The aim is to find, among 12 crystals of two elements, one whose minimum direct gap equals 1.42 eV within 0.10 eV. Candidates are calculated one at a time with LDA, using CP2K 2026.2. The crystal structures had been relaxed with PBEsol before these calculations.

Below, each candidate is listed with its known mean atomic mass.

<table>
<tr><th>candidate</th><th>structure</th><th>mean atomic mass (u)</th></tr>
<tr><td>SiGe</td><td>Cm</td><td>50</td></tr>
<tr><td>CsI3</td><td>Pnma</td><td>128</td></tr>
<tr><td>CuH</td><td>wurtzite</td><td>32</td></tr>
<tr><td>AlAs</td><td>wurtzite</td><td>51</td></tr>
<tr><td>In2O3</td><td>Pbcn</td><td>56</td></tr>
<tr><td>SiO2</td><td>rutile</td><td>20</td></tr>
<tr><td>MgO</td><td>wurtzite</td><td>20</td></tr>
<tr><td>MoO3</td><td>P2_1/c</td><td>36</td></tr>
<tr><td>GeSe2</td><td>Fdd2</td><td>77</td></tr>
<tr><td>MnF2</td><td>rutile</td><td>31</td></tr>
<tr><td>TiO2</td><td>P2_1/c</td><td>27</td></tr>
<tr><td>ZrO2</td><td>I4_1/amd</td><td>41</td></tr>
</table>

Earlier results for crystals of two elements link a higher mean atomic mass to a smaller minimum direct gap in most cases, and the candidates are chosen accordingly.

As the first candidate, SiGe has a minimum direct gap of 0.72 eV. The value is too low. We therefore turn to MoO3, whose mean atomic mass is lower at 36 u, and obtain 1.25 eV. From the last two results, a linear estimate suggests a mean atomic mass of about 32 u. Among the remaining crystals, CuH (32 u) is closest, and its value is 1.48 eV. With a result matching 1.42 eV, this crystal is the one sought, identified after three runs.